# Volume per atom of In (I4/mmm) as a function of strain along [110] under uniaxial stress

Calculations with GPAW 26.7.0 at the PBEsol level are used to find the strain along [110] under uniaxial stress at which In (I4/mmm) has a volume per atom of 25.16 Å³ ± 0.01 Å³. Runs exist for -0.8, 0, +0.8 and +1.6 % only. Other settings are not covered.

Starting value: 25.30 Å³ at +0.8 %. The current value is too high. Since stretching a crystal usually gives it more volume, the next setting is -0.8 %, which gives 25.16 Å³. This value meets the target within the tolerance, and the search is finished after two runs.